## A crystal with a set ionisation energy among films with (110) faces

Which of 12 films with (110) faces has an ionisation energy of 7.04 eV, within 0.10 eV? The ionisation energy is calculated with LDA in GPAW 26.7.0, one candidate at a time. Before these calculations, all structures had been relaxed with PBEsol.

The band gap of every candidate is known from earlier calculations:

```
candidate      crystal structure                     film  band gap (eV)
PbTe(110)              rock salt                   11.4 Å           0.21
LiI(110)                       –  10 Å, Li at the surface           3.44
Si(110)                     Ia-3          9.3 Å, H-capped           0.40
SnS(110)                    Pnma                    3.8 Å           0.81
GaAlN2(110)                    –  10 Å, Al at the surface           0.58
GaAlAs2(110)              Pmn2_1                    7.2 Å           0.57
Na2Li3I5(110)                  –  10 Å, Na at the surface           3.06
SiGeO4(110)               I4_1md                    4.3 Å           3.12
InAs(110)            zinc blende                    6.4 Å           0.37
Pb2SeS(110)               P4/mmm                   12.0 Å           0.92
GaAgSe2(110)               I-42d                    6.3 Å           1.35
BN(110)              zinc blende                   19.1 Å           2.43
```

Earlier results for films with (110) faces show that a larger band gap mostly goes with a higher ionisation energy. This guides the choice.

1. The first candidate is InAs(110), with an ionisation energy of 5.03 eV.
2. A larger band gap should raise the result, so BN(110) (2.43 eV) follows and gives 7.01 eV.

This crystal fits the target, and no further candidates are needed.